# Finding the biaxial strain in the (001) plane that gives GeS2 (P4_2/nmc) a target band gap

For GeS2 (P4_2/nmc), I want the biaxial strain in the (001) plane that puts the band gap at 2.31 eV, within 0.02 eV. The runs use G0W0@PBE in ABINIT 10.8.3. The calculations start from structures previously relaxed with PBE+D3(BJ). My calculations cover -4.5, -3, -1.5 and 0 % and nothing else.

Starting at 0 %, I get 2.17 eV. The first run uses the setting at one end of the range and gives a value that is too low. Only settings on one side remain, so -1.5 % comes next. It gives 2.32 eV. This result is within the tolerance, which ends the search after two runs.